Goal: among 9 crystals that contain tin, one with a minimum direct gap of 2.943 eV, within 0.060 eV. I run LDA+U in SIESTA on the candidates one after the other. The crystal structures had been relaxed with PBEsol before these calculations. I list the known mean atomic mass of every candidate here:

| candidate | structure | mean atomic mass (u) |
|---|---|---|
| Hf3SnO8 | Amm2 | 65 |
| Ca2TiSnO6 | Pmm2 | 34 |
| Mg4TiSnO8 | P2/m | 28 |
| Ba2TiSnO6 | Pmm2 | 54 |
| Mg4GeSnO8 | P2/m | 30 |
| TiSnPb2O6 | P4/mmm | 68 |
| SnO2 | P3_221 | 50 |
| Mg2TiSnO6 | R3 | 31 |
| BaSn2PbO6 | I4mm | 68 |

From what I have seen before for crystals that contain tin, the minimum direct gap tends to fall as the mean atomic mass rises. I pick candidates on that basis.

1. Starting with BaSn2PbO6, I get a minimum direct gap of 0.667 eV.
2. The result is below the target, so I picked Mg4GeSnO8, with a lower mean atomic mass of 30 u. Result: 2.983 eV.

Close enough to 2.943 eV. This is the one.